Calculations with SevenNet-0+D3(BJ) in SevenNet are used to locate the biaxial strain in the (0001) plane at which the mean nearest-neighbour distance of ZnCdTe2 (R3m) reaches 2.662 Å to within 0.001 Å. Runs are limited to -4.5, -3, -1.5 and 0 %, and no intermediate settings are available.

At 0 %, the starting point, the result is 2.691 Å. So far the value is too high. It is known that stretching a crystal usually moves its atoms apart. The search therefore moves to -1.5 %, which gives 2.681 Å. A linear estimate from the last two results places the target near -4.4 %. We therefore run at -4.5 %, the closest available setting, and obtain 2.662 Å. This agrees with the target of 2.662 Å within the tolerance, and the search ends after three runs.